To find which of 10 crystals that contain zinc has an effective electron mass of 0.07 mₑ within 0.01 mₑ, I calculated the candidates one by one using CP2K 2026.2 at the PBE level. The crystal structures were relaxed beforehand with a different method, LDA.

The minimum direct gap of each candidate is known from earlier calculations and is listed in the following table.

```json
[
  {"candidate": "ScZnAlO4", "structure": "R3m", "minimum direct gap (eV)": 3.4},
  {"candidate": "MgZn3CdS5", "structure": "R3m", "minimum direct gap (eV)": 1.8},
  {"candidate": "Zn5CdTe6", "structure": "C222", "minimum direct gap (eV)": 0.6},
  {"candidate": "MgZn2CdO4", "structure": "P4mm", "minimum direct gap (eV)": 2.1},
  {"candidate": "MgZn4S5", "structure": "R3m", "minimum direct gap (eV)": 2.4},
  {"candidate": "TiZnWO6", "structure": "Cm", "minimum direct gap (eV)": 2.7},
  {"candidate": "Zn2GeSnO6", "structure": "R3", "minimum direct gap (eV)": 2.1},
  {"candidate": "LuZn3As2P", "structure": "P-6m2", "minimum direct gap (eV)": 0.9},
  {"candidate": "Zn3Cd2Se2S3", "structure": "R3m", "minimum direct gap (eV)": 1.2},
  {"candidate": "Zn4CdTe5", "structure": "I-4m2", "minimum direct gap (eV)": 1.3}
]
```

Earlier results for crystals that contain zinc show that those with a larger minimum direct gap mostly have a larger effective electron mass, and I used this to guide the choice. A first calculation for Zn2GeSnO6 gave 0.22 mₑ. To bring the value down, I chose MgZn3CdS5, whose minimum direct gap is smaller at 1.8 eV. Its result was 0.18 mₑ. I estimated the required minimum direct gap at about 1.0 eV with a straight line through the last two points. LuZn3As2P, at 0.9 eV, was the closest match left and gave 0.11 mₑ. This is too high, so I turned to a crystal with a smaller minimum direct gap: Zn5CdTe6, whose minimum direct gap is 0.6 eV. It gave 0.07 mₑ. This crystal is the one that was sought, and the search ended after four runs.